The target is an elastic constant C11 of 176.63 GPa, within 6.00 GPa, among 10 crystals that contain iron. We evaluate the candidates singly with PET-OMat-S in UPET 0.3.1.

The following table collects the volume per atom of the candidates, taken from earlier calculations.

| candidate | volume per atom (Å³) |
|---|---|
| Fe6RuGe (P4/mmm) | 12.015 |
| Sc2FeBiO6 (R3) | 12.520 |
| MnFe2Co (P4/mmm) | 11.295 |
| Ti2Fe4PbC (R-3m) | 12.970 |
| HfFe2O4 (spinel) | 12.436 |
| CrFeN2 (P-4m2) | 9.920 |
| FeCo8 (I4/mmm) | 10.965 |
| FeNi2Sb (Heusler) | 13.510 |
| Fe4Pt (I4/mmm) | 12.661 |
| Mn2FeTe3 (R32) | 21.595 |

Earlier work on crystals that contain iron shows the elastic constant C11 mostly falling as the volume per atom rises, so candidates with a larger volume per atom are expected to have a lower elastic constant C11. The first candidate is Mn2FeTe3, and its elastic constant C11 comes out as 68.52 GPa. Too low. The next candidate, Ti2Fe4PbC, has a smaller volume per atom (12.970 Å³) and yields 180.14 GPa. This crystal is the one the search looks for, so it ends here.